Target: a minimum direct gap of 3.195 eV for SrO (rock salt), with a tolerance of 0.010 eV. The setting to vary is the pressure, and the calculations use PBEsol in VASP. We can only run the calculations at 0, 3, 6, 9 and 12 GPa.

First setting: 0 GPa. Result: 3.236 eV. The value from the first run, made at the extreme setting, is too high. With only one direction left, we take 6 GPa next. The result is 3.141 eV.

Following a straight line through the two latest results, the target should lie near 2.6 GPa. The run at 3 GPa, the nearest setting, gives 3.189 eV. The result matches the target within the tolerance, so we stop here.